A screen of crystals of three elements by maximum zone-centre phonon frequency without LO shift

Which of 13 crystals of three elements has a maximum zone-centre phonon frequency without LO shift of 432.2 cm⁻¹, within 10.0 cm⁻¹? The maximum zone-centre phonon frequency without LO shift is calculated for one candidate at a time. The calculations use AM05 in SIESTA.

The table below shows the volume per atom for each candidate. These values come from earlier calculations.

```
candidate  structure  volume per atom (Å³)
CdGeN2          R-3m                16.202
Cu2PbS2       I4/mmm                17.506
MgSiAs2         P3m1                24.521
LaFe2As2      I4/mmm                16.787
Cd2NF           R-3m                14.435
YAlN2           R-3m                11.362
TiNbN2          C2/m                 9.945
BaCd2S3         Cmmm                27.228
NbAlCo2       P4/mmm                12.468
SrCu2S2       I4/mmm                17.376
Cd3PbSe4        Amm2                31.374
Zr2BC           R-3m                13.485
BaYO3           Imma                16.656
```

For crystals of three elements, earlier results link two properties. When the volume per atom is larger, the maximum zone-centre phonon frequency without LO shift is mostly lower. The search follows this trend.

Cd3PbSe4 is calculated first. The result is 178.8 cm⁻¹. Too low. The next candidate needs a smaller volume per atom. That is MgSiAs2, at 24.521 Å³. Its result is 428.0 cm⁻¹. This crystal meets the target of 432.2 cm⁻¹. The search is complete.